Exercise: the biaxial strain in the (001) plane that gives WO3 (ReO3 type) a chosen maximum zone-centre phonon frequency without LO shift

Problem: for WO3 (ReO3 type), which biaxial strain in the (001) plane brings the maximum zone-centre phonon frequency without LO shift to 638 cm⁻¹ within 4 cm⁻¹? Each trial is a PBEsol calculation in ABINIT. The search is restricted to -1.5, -0.75, 0, +0.75 and +1.5 %, since no other settings can be run.

We begin at -0.75 % and obtain 604 cm⁻¹. This is too low, and one run cannot show which way to go, so a second run is made at +0.75 %. It gives 571 cm⁻¹. By a straight line through the last two runs, the target lies at about -2.30 %. Running -1.5 %, the closest available, yields 639 cm⁻¹. The result meets the target 638 cm⁻¹ within the tolerance, so no further run is needed.